# Screening films with (11-20) faces for a wanted electron affinity

Out of 8 films with (11-20) faces, we want the one with an electron affinity of 4.25 eV within 0.06 eV. The electron affinity comes from WC calculations in Quantum ESPRESSO 7.5, done candidate by candidate. Keep in mind that the geometries were taken from a PBEsol relaxation done beforehand.

For each candidate, the band gap is known from earlier calculations and is given in the following table.

```
candidate         crystal structure    film  band gap (eV)
Tl3IBr2(11-20)                P-6m2   9.1 Å            2.3
In2PN(11-20)                   P3m1   9.5 Å            0.3
BaZrS3(11-20)                  P3m1   8.9 Å            1.6
YCuSO(11-20)                    R3m   7.6 Å            1.7
CdZnS2(11-20)                  P3m1   7.9 Å            2.2
Pb2SeS(11-20)                  R-3m   8.5 Å            1.1
MgZnO2(11-20)                  P3m1   9.8 Å            2.1
Zn4TeSe2S(11-20)               P3m1  10.0 Å            1.6
```

A useful guide for films with (11-20) faces: in earlier results, a larger band gap mostly came with a smaller electron affinity. We choose candidates with this in mind.

First up is YCuSO(11-20), with a result of 2.41 eV. Too low. The next candidate is In2PN(11-20), with a smaller band gap of 0.3 eV, and it gives 4.73 eV. To bring the value down we choose a larger band gap: Pb2SeS(11-20) has 1.1 eV and gives 3.49 eV. No crystal was found in this search. The rule we followed, read together with the values calculated so far, puts the band gap of the wanted crystal between 0.3 eV and 1.1 eV. We have no untried candidate in that interval, so the search stops. Of everything computed, In2PN(11-20) came nearest, with 4.73 eV.